## Picking one of the molybdenum vacancies in crystals that contain sulfur by its defect formation energy

Among 9 molybdenum vacancies in crystals that contain sulfur, find one with a defect formation energy of 4.609 eV (tolerance 0.100 eV). Calculations: PBE+D3(BJ) in the unnamed code, one candidate per run. The maximum shift of a host atom of every candidate is already known from previous calculations:

| candidate | crystal structure | defect | max. shift of a host atom (Å) |
|---|---|---|---|
| ReMo3S8 | Pmm2 | Mo vacancy (site 2 of 3), cell of 23 atoms | 0.1 |
| W3MoSeS7 | P3m1 | Mo vacancy, cell of 47 atoms | 0.0 |
| Mo4Te3S5 | P3m1 | Mo vacancy (site 1 of 4), cell of 35 atoms | 0.2 |
| W2Mo2Se7S | Cm | Mo vacancy (site 1 of 2), cell of 23 atoms | 0.5 |
| NbWMo2S8 | Imm2 | Mo vacancy, cell of 23 atoms | 0.6 |
| VWMo2S8 | Cm | Mo vacancy (site 1 of 2), cell of 23 atoms | 0.1 |
| NbMoS4 | P-6m2 | Mo vacancy, −1.2% biaxial strain in the (0001) plane, cell of 23 atoms | 0.0 |
| WMo3Te7S | Pm | Mo vacancy (site 2 of 3), cell of 47 atoms | 0.3 |
| Mo4TeSe4S3 | P3m1 | Mo vacancy (site 2 of 4), cell of 47 atoms | 0.1 |

Going by past results for molybdenum vacancies in crystals that contain sulfur, those with a larger maximum shift of a host atom mostly show a lower defect formation energy, and the candidate is chosen accordingly. The first candidate is the Mo vacancy in Mo4Te3S5, with a defect formation energy of 4.018 eV. Too low. A smaller maximum shift of a host atom should help, so the next candidate is the Mo vacancy in ReMo3S8, with a maximum shift of a host atom of 0.1 Å. It gives 4.676 eV. This crystal fits, so the search stops.